We want the biaxial strain in the (0001) plane that brings the band gap of MgZnO2 (R-3m) to 4.66 eV, with a tolerance of 0.03 eV. To find it, we run calculations with G0W0@PBEsol in VASP at several settings. Before these calculations, the crystal structures had been relaxed with PBEsol. The available settings are limited to -4.5, -3, -1.5 and 0 %.

At 0 %, the first calculation gives 4.56 eV.

We began at one end of the range and got a value below the target. The search can only continue in one direction now. Trying −1.5 % gives 4.71 eV.

Neither −1.5 % nor 0 % gives a result within the tolerance, although the target of 4.66 eV lies between them and they are neighbouring settings. The nearer one is −1.5 %, at 4.71 eV. If we join the two results with a straight line, the target is reached at about −1.0 %.